Among 11 crystals that contain aluminium, one with a band gap of 1.3 eV, within 0.1 eV, is sought. Calculations use LDA in CP2K 2026.2, one candidate per run. All structures had been relaxed with PBEsol before these calculations. The candidates, with their known mean atomic mass:

| candidate | structure | mean atomic mass (u) |
|---|---|---|
| AlGa2As2P | P3m1 | 57.87 |
| Al4GaP5 | Imm2 | 33.25 |
| YAl2GaN4 | P-42m | 33.58 |
| AlInS3 | R3c | 47.60 |
| Al3Ga2InN6 | P3m1 | 34.94 |
| ScAl2GaO6 | R3 | 26.46 |
| Al3GaB2As6 | P31m | 51.82 |
| AlGa3SbAsP2 | Aem2 | 61.85 |
| Al3As2P | Imm2 | 43.63 |
| AlCuO2 | R-3m | 30.63 |
| AlIn2N3 | Cmc2_1 | 49.77 |

Among crystals that contain aluminium, a higher mean atomic mass has mostly gone with a smaller band gap in earlier results. The search uses this to choose candidates. Al4GaP5 is calculated first and gives 1.5 eV. To bring the value down, Al3Ga2InN6 (mean atomic mass 34.94 u, so higher) is tried: 1.3 eV. That meets the target within the tolerance. This crystal is the one sought, and the search ends here.